Using HSE06@PBE in GPAW, we search for the thickness of a film with (111) faces that gives Mg2Ge (antifluorite) an ionisation energy of 3.617 eV, within a tolerance of 0.020 eV. For the structures, we relied on a prior relaxation with r2SCAN. In this set of calculations, runs are possible at 3.7, 7.3, 11 and 14.7 Å and nowhere in between.

Starting at 11 Å, we obtain 3.510 eV.

The value is too low, and one run alone does not show the direction, so we add a run at 14.7 Å. Result: 3.471 eV.

That step went the wrong way, so we try 7.3 Å, on the other side. It gives 3.608 eV.

This lands close enough to 3.617 eV, and we stop.